A search over biaxial strain in the (001) plane for a target minimum direct gap of TiO2 (rutile)

We determine the biaxial strain in the (001) plane for which the minimum direct gap of TiO2 (rutile) equals 1.92 eV within 0.01 eV, and we do so by running PBEsol calculations in VASP. For this question, the available settings are 0, +1.2, +2.4 and +3.6 %, and we cannot compute any values in between.

The first run, at 0 %, gives 1.83 eV. I start at one end of the range, and the result falls short. This leaves settings on one side only. With +2.4 %, the value becomes 1.90 eV. We fit a straight line to the last two runs and find the target at roughly +3.1 %. Running at +3.6 %, the nearest available setting, gives 1.95 eV. Settings +2.4 % and +3.6 % sit next to each other, and their results enclose 1.92 eV. Neither one is close enough, so the search ends without a match. The nearest result comes from +2.4 % (1.90 eV). Interpolating linearly between them gives about +2.9 %.